# Finding the biaxial strain in the (010) plane that gives NbWMoS6 (Cm) a target mean nearest-neighbour distance

This search looks for the biaxial strain in the (010) plane that brings the mean nearest-neighbour distance of NbWMoS6 (Cm) to 2.401 Å within 0.001 Å, using VASP with r2SCAN+D3(BJ). Calculations are possible at -3, -1.5, 0, +1.5 and +3 %, and at no other settings.

The first run, at 0 %, gives 2.410 Å.
So far the value is too high, and stretching a crystal usually moves its atoms apart. That points to -3 % as the next setting, and it gives 2.391 Å.
The last two results, joined by a straight line, point to about -1.4 %. Running at the nearest available setting, -1.5 %, gives 2.401 Å.
Since the value is within the tolerance, the workflow stops at this point.